The search varies the biaxial strain in the (001) plane until the mean nearest-neighbour distance of TaMo2 (Fmmm) matches 2.706 Å within 0.001 Å, using MACE-MPA-0 in MACE. Only the settings -0.75, 0, +0.75 and +1.5 % are available for this search.

The first run, at 0 %, gives 2.719 Å. The result lies above the target. A second run at +0.75 % shows the direction and gives 2.712 Å.

The last two runs, joined by a straight line, point to about +1.39 %. The search takes +1.5 %, the nearest available, and obtains 2.706 Å. The value falls within the tolerance of the target, which ends the search.